Calculations with PBEsol, performed in Quantum ESPRESSO 7.5, were used to establish at which biaxial strain in the (001) plane the longitudinal speed of sound of Mg3ZnO4 (I4/mmm) came to 7.763 km/s within a tolerance of 0.030 km/s. Only the settings 0, +1.2, +2.4 and +3.6 % were accessible to the calculations.

The search began at 0 %, where the result was 8.371 km/s. Because the opening run sat at an extreme of the range and its result exceeded the target, the search continued from the one side left open. Setting +1.2 % was tried next and yielded 8.193 km/s. From a linear estimate based on the last two runs, the target was expected at about +4.1 %. The next run, at +3.6 %, gave 7.775 km/s. This value satisfied the tolerance set for the target, and the search finished after three runs in total.